Screening crystals that contain aluminium for a given Young's modulus

Which of 11 crystals that contain aluminium has a Young's modulus of 68.9 GPa, within 4.0 GPa? To answer this, the Young's modulus is computed with PBE, using GPAW 26.7.0, for one candidate at a time.

The table below lists the formation energy of each candidate, taken from earlier calculations.

```
candidate    structure  formation energy (eV/atom)
TiAl2           I4/mmm                       −0.25
Al3Co       Cu3Au type                       −0.21
Al4SbAsP2        P-42m                       −0.43
YAlN2             P3m1                       −1.21
AlIn2Sb3         I-4m2                       −0.13
Al6As5P           P31m                       −0.50
Al3Sb2P          I-4m2                       −0.26
AlRu         CsCl type                       −0.63
GaAlSb2            R3m                       −0.17
AlInBAs3          P3m1                        0.02
Al2GaInSb4       I-42m                       −0.16
```

Earlier results for crystals that contain aluminium show that those with a higher formation energy mostly have a lower Young's modulus. This guides the choice of candidates.

The search begins with TiAl2, and the calculation gives 91.4 GPa. The result lies above the target, so the search turns to AlIn2Sb3, whose formation energy of −0.13 eV/atom is higher. Its calculated value is 55.5 GPa. From the last two results, a linear estimate puts the target at a formation energy of about −0.17 eV/atom. The best match among the remaining candidates is GaAlSb2, with −0.17 eV/atom. It gives 72.8 GPa. That result is within the tolerance, so this is the crystal that was sought.